Target: formation energy = -1.3228 eV/atom ± 0.1000 eV/atom. Candidates: 13 crystals of space group P4/mmm. Method: LDA in GPAW, one candidate per run.

Known mean nearest-neighbour distance of the candidates (earlier calculations):

| candidate | mean nearest-neighbour distance (Å) |
|---|---|
| BaSrHf2O6 | 2.21 |
| RuSi2 | 2.36 |
| Ba2TaAlO6 | 2.11 |
| BiSe3 | 2.73 |
| VInPb2O6 | 2.08 |
| SrNbSeO2 | 2.29 |
| BaSrZr2O6 | 2.22 |
| Mg2PbAsBr3 | 2.82 |
| Mg3ZnS4 | 2.51 |
| ZrTaCN | 2.23 |
| Hf3TiN4 | 2.16 |
| BaSrTi2O6 | 2.11 |
| Ba2InSbO6 | 2.16 |

Earlier results for crystals of space group P4/mmm show that those with a larger mean nearest-neighbour distance mostly have a higher formation energy. This guides the choice of the next candidate.

1. Run 1: BiSe3, 0.1568 eV/atom.
2. The value is above the target, which calls for a smaller mean nearest-neighbour distance. Mg3ZnS4, at 2.51 Å, gives -1.3500 eV/atom.

The tolerance is met, and this crystal is the one looked for. The search took two runs.